Searching among crystals with the zinc-blende structure for a target band gap

Which of 10 crystals with the zinc-blende structure has a band gap of 2.00 eV, within 0.10 eV, is settled here by calculating the candidates one after another with LDA in the unnamed plane-wave code.

The table below lists the shortest interatomic distance of each candidate, taken from earlier calculations.

| candidate | shortest distance (Å) |
|---|---|
| CdSe | 2.60 |
| GaN | 1.93 |
| BN | 1.55 |
| InP | 2.52 |
| ZnSe | 2.41 |
| CuI | 2.54 |
| CdS | 2.49 |
| HgSe | 2.63 |
| AlN | 1.88 |
| HgTe | 2.79 |

Earlier results for crystals with the zinc-blende structure show that those with a larger shortest interatomic distance mostly have a smaller band gap. This guides the choice among the candidates. With HgSe as the first candidate, the result is 0.00 eV. Next comes GaN, chosen for its smaller shortest interatomic distance of 1.93 Å because the last result was too low, and it yields 1.96 eV. This crystal is therefore the one that was sought.